To find a crystal with a maximum zone-centre phonon frequency without LO shift of 370 cm⁻¹ within 20 cm⁻¹ among 10 crystals that contain lithium, candidates are calculated one after another with vdW-DF-C09 in SIESTA.

The following table collects the volume per atom of each candidate from earlier calculations.

| candidate | structure | volume per atom (Å³) |
|---|---|---|
| LiSbSeO | R3m | 17.295 |
| Li2NbSbO6 | R-3 | 10.704 |
| Li2InAg | F-43m | 17.227 |
| Li2ZnSnS4 | I-42m | 21.118 |
| LiBiBr4 | R-3m | 27.385 |
| LiFeN | P6_3mc | 10.459 |
| LiAsBr4 | R-3m | 24.218 |
| LiAlO2 | R-3m | 8.227 |
| Li2Sn | antifluorite | 23.408 |
| Li2Se | antifluorite | 18.040 |

Earlier results for crystals that contain lithium show that those with a larger volume per atom mostly have a lower maximum zone-centre phonon frequency without LO shift, and this guides the choice of candidates. First, LiSbSeO is calculated, giving a maximum zone-centre phonon frequency without LO shift of 348 cm⁻¹. The next candidate, Li2InAg, has a smaller volume per atom of 17.227 Å³, chosen because the last result was too low. Its result is 372 cm⁻¹. This crystal is the one sought, which ends the search after two runs.